# Identifying a crystal with a set minimum direct gap among crystals of space group R3m

One at a time, 10 crystals of space group R3m are calculated with r2SCAN in VASP until one gives a minimum direct gap of 1.5 eV within 0.1 eV.

Below, the candidates are listed with their known mean atomic mass.

```
candidate,mean atomic mass (u)
In2O3,55.5
GaIn4P5,68.4
Mg3Pb5SeS7,88.3
Al4GaSb5,78.6
AgCNO,37.5
AlGaIn3P5,59.6
MgZn4SeS4,49.3
AlHgAsSe,95.4
AlGa3InP5,50.6
AlBAsN,31.7
```

For crystals of space group R3m, earlier results show that a higher mean atomic mass mostly goes with a smaller minimum direct gap. This trend guides the choice of the next candidate.

1. The calculation for GaIn4P5 comes first and returns 0.9 eV.
2. Since the value is too low, AgCNO is tried next, having a lower mean atomic mass of 37.5 u. It yields 2.1 eV.
3. Following a straight line through the last two results points to a mean atomic mass of roughly 53.0 u. The nearest candidate, AlGa3InP5 with 50.6 u, gives 1.6 eV.

This crystal is the one sought, and the search ends after three runs.